We want a crystal among 17 crystals of three elements whose formation energy is -0.64 eV/atom to within 0.10 eV/atom. Each candidate is calculated separately with r2SCAN+rVV10 in the unnamed code.

Each candidate's mean nearest-neighbour distance is already available from earlier calculations, as shown here.

```
candidate                  mean nearest-neighbour distance (Å)
BaNiF6 (R-3m)                                            1.898
LiTaO3 (R3c)                                             1.932
TiRuGe (P-62m)                                           2.524
Yb3SnO (Pm-3m)                                           2.561
Mo2Te3S (Cm)                                             2.563
SrSnO2 (P4mm)                                            2.247
TaPtTe4 (P2/m)                                           2.731
Ga2CuS4 (P-3m1)                                          2.273
Pb2SO (Pmc2_1)                                           2.446
AlGeTe3 (P-31m)                                          2.591
NiSnSb (Pmn2_1)                                          2.540
Sn3PbTe4 (Pm-3m)                                         3.187
SiSn3C2 (P3m1)                                           2.124
LaY3O6 (P3m1)                                            2.306
PbTiO3 (cubic perovskite)                                2.125
Pb4Bi2O (I4/mmm)                                         2.757
Hf4C3O (Cmmm)                                            2.276
```

Earlier calculations on crystals of three elements show mean nearest-neighbour distances and formation energies rising mostly together: a larger mean nearest-neighbour distance tends to come with a higher formation energy. The search relies on this.

The first calculation, for Pb4Bi2O, gives a formation energy of -0.27 eV/atom. The value is too high. Moving to a smaller mean nearest-neighbour distance, we take AlGeTe3, whose mean nearest-neighbour distance is 2.591 Å, and obtain -0.30 eV/atom. The last result is above the target, so TiRuGe follows, whose mean nearest-neighbour distance of 2.524 Å is smaller. It yields -0.69 eV/atom. This crystal is the one that was looked for, so the search ends after three runs.